## Finding the strain along [100] under uniaxial stress at which Ge3SnO8 (C2/m) has a desired volume per atom

The aim was to find the strain along [100] under uniaxial stress at which Ge3SnO8 (C2/m) attained a volume per atom of 9.93 Å³ within 0.01 Å³. Calculations were performed with r2SCAN in VASP 6.6.1. Only the settings -2, -1, 0, +1 and +2 % were available for the calculations.

The search began at 0 %, which gave 10.01 Å³.
It is known that stretching a crystal usually gives it more volume. As the current value was too high, -2 % was tried next and yielded 9.93 Å³.
With this value within the tolerance, the search ended.